Here the task is to tune the biaxial strain in the (100) plane until the volume per atom of MgZnH4O4 (P2/m) is 8.24 Å³, within 0.03 Å³. The runs are done with MACE-MPA-0+D3(BJ) in MACE. The available runs cover -2.4, -1.2, 0, +1.2 and +2.4 %, and no other settings.

The calculation at +2.4 % comes out at 8.41 Å³. The current value is too high. We know that stretching a crystal usually gives it more volume. That points to +1.2 % as the next setting, and it gives 8.25 Å³. That is close enough to the target of 8.24 Å³, and we stop after two runs.